Which of 13 films with (100) faces has an ionisation energy of 4.672 eV, within 0.200 eV? The ionisation energy is calculated for one candidate at a time, with AM05 in SIESTA. The following table shows the mean nearest-neighbour distance for each candidate, taken from earlier calculations.

```
candidate	crystal structure	film	mean nearest-neighbour distance (Å)
Ga3InO6(100)	–	12 Å, In at the surface	1.90
Ga2O3(100)	–	12 Å, Ga at the surface	1.88
AlGa3O6(100)	–	12 Å, Al at the surface	1.87
ZrHfO4(100)	P2_1	10.1 Å	2.05
NbCuO3(100)	C2/m	7.6 Å	1.84
BaIF(100)	P4/nmm	11.5 Å	2.90
GaIn4As4P(100)	I-4m2	6.3 Å	2.58
SrZnNF(100)	P4/nmm	3.7 Å	2.20
TiSnO4(100)	I-4m2	5.8 Å	1.93
Cs5Sr2Sb3(100)	I4/mmm	11.7 Å	3.58
Si3Sn2C(100)	Imm2	11.2 Å	2.16
Zn5TeSe2S2(100)	I-4m2	8.1 Å	2.39
Cd2SeS(100)	Pmn2_1	4.3 Å	2.50
```

Among films with (100) faces, a larger mean nearest-neighbour distance mostly goes with a lower ionisation energy, according to earlier results. The search made use of this.

First, TiSnO4(100) is tried. It gives an ionisation energy of 6.315 eV. This exceeds the target. Zn5TeSe2S2(100) is chosen next, since its mean nearest-neighbour distance of 2.39 Å is larger. The result is 5.171 eV. A straight line through the two latest results points to a mean nearest-neighbour distance near 2.59 Å. GaIn4As4P(100) has a mean nearest-neighbour distance of 2.58 Å, the closest among those left. The result is 4.782 eV. This is the crystal that was looked for. No further crystals were checked.